# Searching crystals of four elements for a target estimated Vickers hardness

Target: an estimated Vickers hardness of 7.1 GPa, within 0.1 GPa, among 15 crystals of four elements. Candidates were calculated one by one with PET-OMat-S in UPET 0.3.1. From earlier calculations, the candidates have the following formation energies:

```
candidate    structure  formation energy (eV/atom)
Al2In4As3P3         Cm                     -0.3192
Ga6As4PN          Pmm2                     -0.2728
Ga6As3PN2           P1                     -0.2957
InBAsP            Ima2                      0.1290
AlIn4As3P2         R3m                     -0.2616
Ga2In3As2P3        R3m                     -0.2624
Ga5AsP3N          Imm2                     -0.2900
GaB2PN2          I-4m2                     -0.3177
AlGa4P4N           R3m                     -0.3887
Ga2B2Sb3P         Fmm2                      0.1790
In4SbAsP2           Cm                     -0.1682
AlGa3Sb3P          R3m                     -0.1802
Al6Sb4AsP           Pm                     -0.2420
GaIn5As3P3        P31m                     -0.2347
Ga7Sb2As2P3        R3m                     -0.2622
```

Among earlier results for crystals of four elements, those with a higher formation energy mostly have a lower estimated Vickers hardness, which guides the choice here.

The first candidate is GaIn5As3P3, with an estimated Vickers hardness of 4.4 GPa.

That is too low, so next is a crystal with a lower formation energy: Al2In4As3P3, at -0.3192 eV/atom. It gives 4.7 GPa.

The value is too low, so the next candidate, AlGa4P4N, has a lower formation energy (-0.3887 eV/atom). It yields 7.1 GPa.

This crystal matches the target of 7.1 GPa, and the search stops.